One at a time, 11 crystals that contain gallium are calculated with GFN1-xTB in tblite until one shows a maximum zone-centre phonon frequency without LO shift of 248 cm⁻¹, within 10 cm⁻¹.

For every candidate the mean atomic mass is already known, as listed below.

```
candidate          mean atomic mass (u)
AlGa3SbAs3 (P3m1)                    73
ScGa3In4N8 (Pm)                      52
AlGa5As5N (Pm)                       64
AlGa7As8 (P-4m2)                     70
Ga4SbAsP2 (R3m)                      67
ScGa3O6 (R3)                         35
Ga2In5SbAs6 (R3m)                    92
AlGa7Sb2As6 (Pm)                     76
Al2Ga4SbAs5 (Pm)                     69
AlGa4As4P (R3m)                      64
GaInAsP (R3m)                        73
```

Earlier results for crystals that contain gallium show that those with a higher mean atomic mass mostly have a lower maximum zone-centre phonon frequency without LO shift, which guides the choice among these candidates.

The search starts with Al2Ga4SbAs5, which gives 352 cm⁻¹. Next, because the value is too high, comes AlGa7Sb2As6, whose mean atomic mass of 76 u is higher. Its result is 347 cm⁻¹. Too high a result calls for a higher mean atomic mass, and Ga2In5SbAs6, with 92 u, gives 252 cm⁻¹. Since this is within the tolerance of the target value, this crystal is the one that was looked for, found after three runs.